Task for Zn2CdS3 (Imm2): tune the biaxial strain in the (100) plane until the band gap hits 2.909 eV, within 0.009 eV. All runs use GLLB-SC in GPAW 26.7.0. Before these calculations, another method, PBE, relaxes the crystal structures. We can run the calculations only at -0.5, 0, +0.5 and +1 %.

First run at 0 %: 2.860 eV.
Below target, direction unknown. Second run at +1 %: 2.725 eV.
A straight line through the last two runs reaches the target at about -0.36 %. The nearest available setting is -0.5 %, and it gives 2.910 eV.
The value is close enough to 2.909 eV, so the search closes after three runs.